Among 10 films with (10-10) faces, one with a surface energy of 0.647 J/m² is sought. The tolerance is 0.100 J/m². Calculations use PBE in VASP and cover one candidate per run.

The mean nearest-neighbour distance of each candidate is known from earlier calculations. The values are listed below.

| candidate | crystal structure | film | mean nearest-neighbour distance (Å) |
|---|---|---|---|
| ZrHfC2(10-10) | R-3m | 4.8 Å | 2.16 |
| Hf2TiN3(10-10) | P-3m1 | 10.9 Å | 2.11 |
| MgZrN2(10-10) | R-3m | 3.7 Å | 2.02 |
| Ni(10-10) | hcp | 10.8 Å | 2.45 |
| YMgTl(10-10) | P-62m | 13.1 Å | 3.03 |
| ZnNiSn2(10-10) | P-3m1 | 14.7 Å | 2.58 |
| MnCrSe2(10-10) | P-3m1 | 6.6 Å | 2.60 |
| MnBi(10-10) | NiAs type | 7.5 Å | 2.79 |
| Re2C(10-10) | P6_3/mmc | 9.9 Å | 2.12 |
| TaMoN2(10-10) | P-3m1 | 10.0 Å | 2.15 |

Earlier results cover films with (10-10) faces. Within this group, the surface energy is mostly lower when the mean nearest-neighbour distance is larger. This trend guides the next choice.

1. First, Hf2TiN3(10-10) is tried. Its surface energy is 2.558 J/m².
2. Since the value is too high, ZnNiSn2(10-10) follows. Its mean nearest-neighbour distance of 2.58 Å is larger. The calculation gives 0.745 J/m².

This crystal is the one sought. The search ends after two runs.